Finding the strain along [001] under uniaxial stress that gives TiMnSi2 (P2_1) a chosen transverse strain

Which strain along [001] under uniaxial stress gives TiMnSi2 (P2_1) a transverse strain of -0.30 %? A deviation of up to 0.03 % is accepted. The transverse strain is calculated with PBEsol in VASP. Only -1, -0.5, +0.5 and +1 % are open to calculation.

A first calculation at -1 % gives 0.31 %.
So far the result is too high. We know that a crystal that is stretched in one direction usually shrinks across it. That points to -0.5 %, which gives 0.15 %.
Assuming a straight line through the last two runs, the target falls at about +0.91 %. The nearest setting, +1 %, gives -0.31 %.
So +1 % is the answer. It gives -0.31 %, within tolerance.